**Selection of a crystal by mean nearest-neighbour distance from crystals that contain phosphorus**

We screen 15 crystals that contain phosphorus for a mean nearest-neighbour distance of 1.6801 Å, within 0.0400 Å, calculating one candidate after another with LDA in CP2K. Each candidate's mean atomic mass is already available, as listed below.

| candidate | structure | mean atomic mass (u) |
|---|---|---|
| Al7InP4N4 | Cm | 30.2 |
| CrPO4 | Cmcm | 24.5 |
| YPO4 | I4_1/amd | 30.6 |
| Al4Sb3P | Cmmm | 63.0 |
| GaIn5As3P3 | Cm | 80.1 |
| RbTi2PC | P4mm | 44.8 |
| Ga4As3P | Pc | 66.8 |
| Al5GaP3N3 | Cm | 28.3 |
| In4SbP3 | P-43m | 84.2 |
| Al4As3P | Pm-3m | 45.5 |
| B4P3N | P-43m | 18.8 |
| AlP | R-3m | 29.0 |
| Ga3In2As3P2 | Imm2 | 72.6 |
| Al2TlP3 | I-4m2 | 58.5 |
| Ca2PI | R-3m | 59.5 |

Among crystals that contain phosphorus, a higher mean atomic mass has mostly gone with a larger mean nearest-neighbour distance in earlier results. The search uses this as a guide.

1. In4SbP3 comes first and gives 2.5789 Å.
2. Too high, so we move to a lower mean atomic mass: YPO4, with 30.6 u, gives 1.6606 Å.

The result is within tolerance, and the search ends with this crystal after two runs.